At what share of Ga replaced by Sn does the volume per atom of GaPt3 (Cu3Au type) come to 15.252 Å³, within 0.070 Å³? The runs below, done with PET-OMat-S in UPET, answer this. I should say that runs are possible at 0, 33.3, 66.7 and 100 % and at nothing in between.

The first run, at 33.3 %, gave 15.793 Å³. This is above the target, but a single run doesn't show which way to move. A second run at 100 % gave 16.722 Å³. This was the wrong direction. Trying 0 % on the other side instead gave 15.290 Å³. This result is close enough to 15.252 Å³, so no further runs are needed. The search took three runs in total.